# Matching the density of Li3Sb (P6_3/mmc) to a target through the pressure

Question: which pressure gives Li3Sb (P6_3/mmc) a density of 3.234 g/cm³, to within 0.020 g/cm³? Runs with SIESTA at the PBE+D3 level settle it. We can run at 0, 1.5, 3 and 4.5 GPa and at no other setting.

The first run, at 0 GPa, gives 3.115 g/cm³. The value so far is too low. Since pressure raises the density, the next setting is 1.5 GPa, which gives 3.248 g/cm³. That matches 3.234 g/cm³ within tolerance, so the search stops here, after two runs. Exactly 3.234 g/cm³ would follow at roughly 1.34 GPa, interpolated between runs.